Among 10 crystals of space group C2/c, we seek one whose maximum atomic spin moment equals 2.94 μB within 0.10 μB, evaluating the candidates one after another with PBEsol in the unnamed code.

The table below gives the volume per atom of each candidate, taken from earlier calculations.

| candidate | volume per atom (Å³) |
|---|---|
| FeNi | 10.808 |
| Cr2F5 | 12.613 |
| Co4B3 | 8.032 |
| Mn5B2 | 9.086 |
| Co5B2 | 8.880 |
| LiMn2O3 | 9.247 |
| AlCo2Cu | 11.251 |
| FeSO4F | 12.055 |
| FeTeO4F | 14.184 |
| SrCoGe2O6 | 12.370 |

Earlier results for crystals of space group C2/c show that those with a larger volume per atom mostly have a larger maximum atomic spin moment, and this guided the choice of candidates.

The search starts with SrCoGe2O6, for which the maximum atomic spin moment is 2.55 μB. The result is below the target, so Cr2F5, with a larger volume per atom of 12.613 Å³, is calculated next and gives 2.92 μB. That places it within the tolerance, and the search concludes after two runs.